Calculations with PBE in VASP are made, one candidate after another, to find which of 11 crystals of space group F-43m reaches a minimum direct gap of 3.11 eV within 0.08 eV. The formation energy of each candidate, known from earlier calculations, is listed in the table below.

| candidate | formation energy (eV/atom) |
|---|---|
| K2CaZrO4 | -2.30 |
| K2MgPbO4 | -1.32 |
| BaHfTiSnO6 | -2.78 |
| ZnAl4CdO8 | -2.52 |
| LaHfAlPbO6 | -2.88 |
| LaMgTlMoO6 | -2.29 |
| HfGe5N8 | -0.13 |
| LiScIr4O8 | -1.08 |
| LaTiAlPbO6 | -2.79 |
| LaZrAlPbO6 | -2.83 |
| SrScTaZnO6 | -2.37 |

The selection is guided by a trend found earlier for crystals of space group F-43m: those with a higher formation energy tend to have a smaller minimum direct gap. Starting with K2CaZrO4, one obtains a minimum direct gap of 1.55 eV. As the result falls short of the target, the next candidate should have a lower formation energy. LaZrAlPbO6, with -2.83 eV/atom, gives 3.16 eV. This value agrees with the target of 3.11 eV within the tolerance, so this crystal is the one sought.